Finding the biaxial strain in the (001) plane at which LuAl3 (Cu3Au type) reaches a target mean nearest-neighbour distance

The question is at which biaxial strain in the (001) plane the mean nearest-neighbour distance of LuAl3 (Cu3Au type) reaches 2.915 Å, within 0.002 Å. We answer it with PBEsol calculations in VASP 6.6.1. The settings we can actually compute are -1, 0, +1 and +2 %, and no others.

The first run, at 0 %, gives 2.945 Å.
We are too high at the moment. We know that stretching a crystal usually moves its atoms apart. That points to -1 %, which gives 2.915 Å.
This is close enough to 2.915 Å, within the tolerance. The search ends after two runs.